The search asks which of 15 crystals of space group Cm has a density of 3.34 g/cm³, within 0.20 g/cm³. The density is calculated with PBEsol in GPAW, one candidate at a time.

The following table lists the candidates together with their mean atomic masses, which were available beforehand.

```
candidate	mean atomic mass (u)
Hg2SeS	128.05
CdSnO2	65.78
Al5Ni2CuPtIr	70.31
Si5Ge7	54.07
Cu2HgSnSeS3	77.69
Si5Ge6Pb	65.28
GeC	42.32
Hf3Si4Ge7	82.59
ZrW3Si5	87.02
Si3Ge3SnC	54.11
Al5AsP4	33.37
Si5Ge2Sn	50.55
Si7GeC6	24.38
CsRbGa6	79.59
ZnCd3Se3S	83.95
```

For crystals of space group Cm, earlier results show that the mean atomic mass and the density mostly rise together, with a higher mean atomic mass usually meaning a higher density. This pattern guided which candidates were tried. A first calculation, for Si5Ge2Sn, returns 3.76 g/cm³. Being above the target, this calls for a lower mean atomic mass. The next candidate is therefore GeC, whose mean atomic mass of 42.32 u leads to 5.72 g/cm³. With GeC, the result moved the wrong way despite the rule of thumb, so other factors besides the mean atomic mass play a part. The search is continued. To bring the value down, the search turns to Si7GeC6, which has a lower mean atomic mass of 24.38 u. Its result is 3.42 g/cm³. That result matches the target of 3.34 g/cm³, so this crystal is the one that was sought.